This section looks for an effective hole mass of 0.70 mₑ among 11 crystals of space group R-3m that contain oxygen, with a tolerance of 0.05 mₑ. Calculations use PBEsol in ABINIT 10.8.3 and are done one by one.

For each candidate, the band gap from earlier calculations is shown in the table.

```
candidate,band gap (eV)
Ba2SrP2O8,5.48
Sc3Zn2GaO8,3.01
CaZnO2,2.78
Cu3AgO2,0.68
LiCu3O2,1.20
NaCu3O2,1.26
Zn2Al3InO8,2.82
ScZn2Al3O8,3.65
AgAu3O2,0.77
Y4Hf3TiO14,2.99
MgGeO2,0.95
```

Earlier data on crystals of space group R-3m that contain oxygen show a trend. A larger band gap mostly comes with a larger effective hole mass.

1. First candidate: Zn2Al3InO8. Result: 1.78 mₑ.
2. The result exceeds the target. We move to Cu3AgO2, with a smaller band gap of 0.68 eV, and get 0.47 mₑ.
3. A linear estimate from the last two results gives a band gap of about 1.06 eV. The closest remaining candidate is MgGeO2 (0.95 eV), which gives 0.50 mₑ.
4. Too low. Next is NaCu3O2, whose band gap is larger at 1.26 eV. The result is 0.75 mₑ.

That is within the tolerance, so this crystal is the one sought. The search took four runs.